### Selecting by transverse speed of sound from a set of crystals of three elements

Among 11 crystals of three elements, one with a transverse speed of sound of 3.427 km/s, within 0.080 km/s, is to be found. Candidates are calculated one by one with SevenNet-l3i5 in SevenNet 0.13.0. For each candidate, the mean atomic mass is known in advance. It is listed here.

```
candidate             mean atomic mass (u)
NaLi2Sb (Heusler)                    39.66
ScInN2 (Pmm2)                        46.95
LuGaB4 (Cmmm)                        47.99
Y3TiO6 (R3)                          41.06
VRuSi (half-Heusler)                 60.03
ZrSiC2 (R3m)                         35.83
Ge2SeS (R-3m)                        64.07
ZnSiO3 (R32)                         28.29
VNiSb (half-Heusler)                 77.13
AlInTe2 (R-3m)                       99.25
InNi3Sn2 (P6/mmm)                    88.05
```

Earlier calculations on crystals of three elements show that the transverse speed of sound mostly decreases as the mean atomic mass increases. This rule, which we apply only to crystals of three elements, guides the choice. We start with LuGaB4. The calculation gives 3.263 km/s. The result is below the target. The next candidate should have a lower mean atomic mass, so we take Y3TiO6 (41.06 u) and obtain 2.975 km/s. Here the guide fails, since Y3TiO6 moved away from the target. The mean atomic mass is only part of the story, so we keep searching. We are below the target, so we move to ZnSiO3, with a lower mean atomic mass of 28.29 u. Its result is 3.727 km/s. Drawing a straight line through the last two points, we expect the target near a mean atomic mass of 33.38 u. The closest remaining candidate is ZrSiC2, at 35.83 u, which yields 3.449 km/s. We have found the crystal we were looking for, which ends the search.